I searched 10 point defects in crystals that contain tungsten for a change in volume per atom of 6.31 %, with a tolerance of 0.20 %, calculating one candidate at a time with PET-OMAD-S+D3(BJ) in UPET 0.3.1.

The table below lists the distance to the site's neighbours of every candidate, as known from earlier calculations.

| candidate | crystal structure | defect | mean distance to neighbours (Å) |
|---|---|---|---|
| W2SeS3 | R3m | Sb-doped, cell of 24 atoms | 2.72 |
| W2Mo2Te5Se3 | Cm | 10% Sb | 2.74 |
| WMoS4 | R3m | V-doped, cell of 24 atoms | 2.32 |
| W4Se5S3 | P3m1 | N-doped, cell of 36 atoms | 2.02 |
| WMoSe2S2 | P3m1 | P-doped, cell of 36 atoms | 2.42 |
| WSeS | Pm | 25% Bi | 2.84 |
| WTeSe | P-6m2 | Bi-doped, cell of 24 atoms | 2.80 |
| WS2 | P6_3/mmc | Cl-doped, cell of 24 atoms | 2.45 |
| WMo3S8 | Pmm2 | P-doped, cell of 24 atoms | 2.43 |
| W2TeSe3 | P3m1 | 16.7% Sb | 2.78 |

I chose the next candidate using a trend from earlier results: for point defects in crystals that contain tungsten, a larger distance to the site's neighbours mostly means a larger change in volume per atom.

First I calculated V-doped WMoS4 and got -0.90 %. To bring the value up, WSeS with 25% Bi is chosen for its larger distance to the site's neighbours (2.84 Å). Result: 6.44 %. So this is the crystal I was looking for.